At which pressure does the density of ZrHf4N5 (R-3m) reach 12.976 g/cm³, within 0.050 g/cm³? PET-MAD-S 1.6 calculations in UPET are used to find out. Only 0, 5, 10 and 15 GPa can be used as settings for the runs.

At 0 GPa, the first calculation yields 12.381 g/cm³.

The value so far is too low. Since pressure raises the density, the next run uses 5 GPa, which gives 12.647 g/cm³.

A straight line through the last two results puts the target near 11.2 GPa. We run the nearest available setting, 10 GPa, and get 12.894 g/cm³.

The last step did not go far enough. Continuing in the same direction to 15 GPa yields 13.125 g/cm³.

No available setting reaches the target of 12.976 g/cm³ within the tolerance. The target lies between the results at the neighbouring settings 10 GPa and 15 GPa, but neither is close enough. The closest is 10 GPa, with 12.894 g/cm³. A straight line between the two results reaches 12.976 g/cm³ at about 11.8 GPa.

The table gives every run in the order of execution.

| pressure (GPa) | density (g/cm³) |
|---|---|
| 0 | 12.381 |
| 5 | 12.647 |
| 10 | 12.894 |
| 15 | 13.125 |